This section identifies which of 15 crystals that contain molybdenum has a mean nearest-neighbour distance of 2.68 Å, within 0.03 Å. The mean nearest-neighbour distance is calculated for one candidate at a time with PET-OMat-S in UPET 0.3.1. Already known for all candidates is the mean atomic mass, shown in the table below.

\begin{tabular}{lr}
\hline
candidate & mean atomic mass (u) \\
\hline
WMoO6 (P4/nmm) & 46.97 \\
MoTe2O9 (P-3m1) & 41.26 \\
TiCo2Mo (Heusler) & 65.42 \\
CoMoSi4 (R-3m) & 44.54 \\
HfTiMo2O8 (Pmmm) & 45.52 \\
NbW4MoC6 (P-6m2) & 83.02 \\
TiMoC2 (P-6m2) & 41.96 \\
CrAlMoC (P6\_3mc) & 46.73 \\
Ru9Mo (P-6m2) & 100.56 \\
Ta2VMo3 (P4/mmm) & 116.78 \\
Mo3Si5Ge (Cm) & 55.66 \\
Ta3Mo3N4 (P4mm) & 88.67 \\
CoRu2Mo (P-6m2) & 89.26 \\
CoMoSi (half-Heusler) & 60.99 \\
Nb2MoN3 (P-3m1) & 53.96 \\
\hline
\end{tabular}

In earlier work on crystals that contain molybdenum, crystals with a higher mean atomic mass were mostly found to have a larger mean nearest-neighbour distance. The search uses this tendency to select candidates.

The first candidate is WMoO6, with a mean nearest-neighbour distance of 1.84 Å. The value lies below the target. The search therefore moves to Ta2VMo3, with a higher mean atomic mass of 116.78 u, and obtains 2.74 Å. The value lies above the target. The search therefore moves to Ru9Mo, with a lower mean atomic mass of 100.56 u, and obtains 2.67 Å. This crystal thus meets the target of 2.68 Å within the tolerance and ends the search after three runs.